The question is which biaxial strain in the (001) plane gives In2TeS (Fmmm) a density of 5.215 g/cm³, within 0.006 g/cm³. It is answered by calculations with MACE-MPA-0, carried out in MACE. Calculations are available only at the following settings: -1, -0.5, 0, +0.5 and +1 %.

A first calculation at 0 % gives 5.184 g/cm³.

The next run uses −0.5 % and gives 5.212 g/cm³. This choice follows from the value so far being too low, since stretching a crystal usually lowers its density. This value is acceptable, being within the tolerance, and the search concludes with two runs in all.